Which of 12 crystals of space group P4/mmm has a mean nearest-neighbour distance of 2.8769 Å, within 0.0200 Å? The mean nearest-neighbour distance is calculated with WC in GPAW 26.7.0, one candidate at a time. Already available for all candidates is the mean atomic mass:

```json
[
  {"candidate": "Al3AuRu2", "mean atomic mass (u)": 80.0},
  {"candidate": "Mg3ZnO4", "mean atomic mass (u)": 25.3},
  {"candidate": "ZrGa5Co", "mean atomic mass (u)": 71.3},
  {"candidate": "ZrSF2", "mean atomic mass (u)": 40.3},
  {"candidate": "CrFe3", "mean atomic mass (u)": 54.9},
  {"candidate": "TiSF2", "mean atomic mass (u)": 29.5},
  {"candidate": "Mn2AlCo4Ge", "mean atomic mass (u)": 55.7},
  {"candidate": "HfSF2", "mean atomic mass (u)": 62.1},
  {"candidate": "CuAg", "mean atomic mass (u)": 85.7},
  {"candidate": "In2SbP", "mean atomic mass (u)": 95.6},
  {"candidate": "NbCo2Ru", "mean atomic mass (u)": 78.0},
  {"candidate": "Ti2NiW", "mean atomic mass (u)": 84.6}
]
```

Earlier results for crystals of space group P4/mmm show that those with a higher mean atomic mass mostly have a larger mean nearest-neighbour distance. This guides the choice here.

Mg3ZnO4 is run first and yields 2.1058 Å. That is too low, so a crystal with a higher mean atomic mass is next: In2SbP, at 95.6 u. It gives 2.8803 Å. That matches the target of 2.8769 Å, so this is the crystal sought. The search ends after two runs.